For GaSb (zinc blende), we look for the pressure that brings the band gap to 0.71 eV, allowing a tolerance of 0.01 eV. Each run is a calculation with MS2 in GPAW 26.7.0. We should keep in mind that runs can only be made at the following settings: 0, 1, 2, 3 and 4 GPa.

The first calculation is done at 0 GPa. It gives 0.44 eV. The first run used a setting at one end of the available range, and its value came out too low. Only settings on one side remain, so the next run uses 2 GPa. It gives 0.67 eV. That moved toward the target without reaching it. The next run is further on, at 3 GPa, and gives 0.70 eV. That lies within the tolerance of the target, so the search ends here.